Question: at which biaxial strain in the (0001) plane does the strain normal to the plane of In6Au2Sn (P-3m1) reach 1.10 %, within 0.20 %? Calculations with PBEsol in VASP answer it. Runs are possible only at -2.4, -1.2, +1.2 and +2.4 %.

The first try uses +1.2 % and yields -0.86 %.

The value so far is too low. Since a crystal that is stretched in a plane usually gets thinner across it, the next run uses -1.2 %. It gives 1.05 %.

The result is close enough to the target of 1.10 %. The search stops here.